### Matching a given elastic constant C33 among crystals of space group P-3m1

Which of 14 crystals of space group P-3m1 has an elastic constant C33 of 115.3 GPa, within 20.0 GPa? To answer this, the elastic constant C33 is computed for each candidate in turn, with PBE in GPAW 26.7.0.

The volume per atom of each candidate, known from earlier calculations, is listed in the following table.

| candidate | volume per atom (Å³) |
|---|---|
| TiTl2F6 | 17.35 |
| Ta2VC3 | 10.55 |
| Ge3TeS2 | 22.18 |
| Cs2GaAgCl6 | 31.75 |
| Pb3SeS2 | 27.93 |
| CsLi3S2 | 34.00 |
| CdPb2S3 | 24.73 |
| Sc2InN3 | 11.94 |
| Ni2Ge3 | 15.08 |
| CaMg2Sb2 | 28.72 |
| BaCd2As2 | 28.26 |
| HfTa2C3 | 11.64 |
| Ge2PbTe3 | 29.63 |
| KInBr2 | 37.77 |

Earlier results for crystals of space group P-3m1 show that a larger volume per atom mostly goes with a lower elastic constant C33. This tendency guided the choice of candidates. Starting with KInBr2, the calculated value is 27.1 GPa. Since the result is too low, Cs2GaAgCl6 is chosen next for its smaller volume per atom of 31.75 Å³. Its calculated value is 29.9 GPa. The value falls short of the target. The next candidate therefore has a smaller volume per atom: Pb3SeS2, at 27.93 Å³, which gives 76.0 GPa. By a straight line through the last two points, the target corresponds to a volume per atom of about 24.67 Å³. CdPb2S3, with 24.73 Å³, is the closest of the remaining crystals and gives 86.4 GPa. The straight line through the two latest results indicates a volume per atom of about 15.84 Å³. Among those left, Ni2Ge3, at 15.08 Å³, is nearest. It yields 105.7 GPa. Its value lies within the tolerance, and it is thus the crystal sought.